# Crystals that contain molybdenum: search by density

The goal is to find, among 13 crystals that contain molybdenum, one with a density of 11.25 g/cm³ ± 0.20 g/cm³. Each candidate is calculated with PBE in Quantum ESPRESSO 7.5. The mean atomic mass of each candidate is already known:

```
candidate           mean atomic mass (u)
ZrWMo2N4 (P-3m1)                    65.4
NiMoP (P-62m)                       61.9
NbMo2 (CdI2 type)                   94.9
Co2MoB4 (Immm)                      36.7
Nb3MoN4 (P-6m2)                     53.8
Ti3Al2Mo3C4 (P3m1)                  44.5
AlMo2 (fluorite)                    73.0
AlMoN2 (P3m1)                       37.7
Ru11Mo (R32)                       100.6
CuMo (P4/mmm)                       79.7
WMoCO (P3m1)                        77.0
TaNb2Co8Mo (P-4m2)                  77.8
W3Mo2 (Fmmm)                       148.7
```

The choice of candidate follows a trend seen in earlier results for crystals that contain molybdenum: a higher mean atomic mass mostly comes with a higher density. We start with CuMo. Its density comes out as 9.58 g/cm³. The value falls short. Ru11Mo, with a higher mean atomic mass of 100.6 u, is tried next and gives 12.02 g/cm³. A straight line through the two latest results suggests a mean atomic mass of about 94.0 u. The next run is for NbMo2, at 94.9 u, and gives 9.59 g/cm³. The search ends here without a match. The results so far and the search rule put the wanted crystal at a mean atomic mass between 94.9 u and 100.6 u, but none of the untried candidates falls in that range. The closest result was that of Ru11Mo, at 12.02 g/cm³.